Calculations with PET-OMat-S in UPET were used to find the strain along [0001] under uniaxial stress at which TaMo2C3 (P-6m2) attains a mean nearest-neighbour distance of 2.1932 Å, within 0.0008 Å. Only the values -1.6, -0.8, 0, +0.8 and +1.6 % can be sampled in the calculations.

The calculation at 0 %, the first of the series, gave 2.2006 Å. The result up to this point was too high. This, together with the fact that stretching a crystal usually moves its atoms apart, led to -0.8 % being calculated next, and 2.1969 Å was obtained. By a linear estimate, the target is reached at about -1.60 %. The run at the nearest setting, -1.6 %, yielded 2.1933 Å. This lies within the tolerance, and the search was ended after three runs.